Among 12 point defects in crystals that contain tellurium, the aim is to find one with a change in volume per atom of 1.142 %, within 0.100 %, by calculating the change in volume per atom with SevenNet-l3i5+D3(BJ) in SevenNet 0.13.0 for one candidate after another.

Listed below is the distance to the site's neighbours of each candidate, taken from earlier calculations.

```json
[
  {"candidate": "MgHg3Te4", "crystal structure": "I-42m", "defect": "P-doped, cell of 32 atoms", "mean distance to neighbours (Å)": 2.4659},
  {"candidate": "Sn2Sb2Te5", "crystal structure": "Cm", "defect": "Se-doped, cell of 36 atoms", "mean distance to neighbours (Å)": 2.9855},
  {"candidate": "Hf2TeSeS2", "crystal structure": "Pm", "defect": "Y-doped, cell of 24 atoms", "mean distance to neighbours (Å)": 2.8425},
  {"candidate": "Zn2TeSe", "crystal structure": "P3m1", "defect": "P-doped, cell of 36 atoms", "mean distance to neighbours (Å)": 2.3116},
  {"candidate": "Mo2Te3Se", "crystal structure": "P3m1", "defect": "Br-doped, cell of 24 atoms", "mean distance to neighbours (Å)": 2.6307},
  {"candidate": "Al4TeSeS2", "crystal structure": "P3m1", "defect": "Cl-doped, cell of 32 atoms", "mean distance to neighbours (Å)": 2.5036},
  {"candidate": "MgTe", "crystal structure": "zinc blende", "defect": "6.25% Sb", "mean distance to neighbours (Å)": 2.9930},
  {"candidate": "GaTe", "crystal structure": "P-6m2", "defect": "Br-doped, cell of 32 atoms", "mean distance to neighbours (Å)": 2.7689},
  {"candidate": "CdTe", "crystal structure": "wurtzite", "defect": "5.56% Ge", "mean distance to neighbours (Å)": 2.5743},
  {"candidate": "GaIn3Te2Se2", "crystal structure": "P3m1", "defect": "Ge-doped, cell of 32 atoms", "mean distance to neighbours (Å)": 2.6153},
  {"candidate": "Sb2Te3", "crystal structure": "R-3m", "defect": "Li-doped, cell of 35 atoms", "mean distance to neighbours (Å)": 2.9590},
  {"candidate": "MoTeSe", "crystal structure": "P-6m2", "defect": "W-doped, cell of 24 atoms", "mean distance to neighbours (Å)": 2.7102}
]
```

For point defects in crystals that contain tellurium, earlier results indicate that the change in volume per atom is mostly larger where the distance to the site's neighbours is larger. The search uses this as a guide.

First comes P-doped MgHg3Te4, with a change in volume per atom of −2.688 %. Since the result is too low, the next candidate has a larger distance to the site's neighbours. This is MgTe with 6.25% Sb, at 2.9930 Å, and it gives 1.176 %. The crystal thus meets the target within the tolerance, and the search ended.